## Finding the biaxial strain in the (001) plane that gives Si5GeN8 (Pm) the wanted minimum direct gap

We looked for the biaxial strain in the (001) plane at which the minimum direct gap of Si5GeN8 (Pm) comes to 5.583 eV, give or take 0.010 eV. All runs were done with HSE06@PBE in GPAW. These calculations start from structures that were relaxed with PBEsol beforehand. Keep in mind that results exist only at -1.6, -0.8, 0, +0.8 and +1.6 %.

At 0 %, the first result is 5.787 eV. Too high so far. To see which way the value moves, we add a run at +1.6 %, which gives 5.583 eV. That meets the target: at +1.6 % the value is 5.583 eV, after two runs.